This search looked for the biaxial strain in the (0001) plane that gave Ge3Sn3N8 (P-6) a minimum direct gap of 0.436 eV, within 0.030 eV. The minimum direct gap was calculated with r2SCAN, using VASP 6.6.1. Before these calculations, all structures had been relaxed with PBE. Because runs were possible at 0, +1, +2 and +3 % only, the search was restricted to this set of settings.

The first run, at +2 %, gave 0.646 eV.

The value was above the target. Since one run could not show the direction, a second run was made at +3 %, which gave 0.454 eV. As this was close enough to 0.436 eV, the search was finished.